Here we search for the pressure that gives GaAs (zinc blende) a mean nearest-neighbour distance of 2.393 Å, within 0.004 Å. Each run is a calculation with Tersoff in LAMMPS. Only the settings 0, 2, 4, 6 and 8 GPa can be used for the runs, so we have to pick from this list.

We start at 0 GPa and get 2.448 Å. The current result is too high. We can use what we know, namely that pressure usually brings the atoms closer together, to pick 4 GPa as the next setting. It gives 2.408 Å.

A linear estimate based on the last two runs points to about 5.5 GPa. At 6 GPa, the nearest available setting, the result is 2.391 Å. This falls within the tolerance, so the search is finished.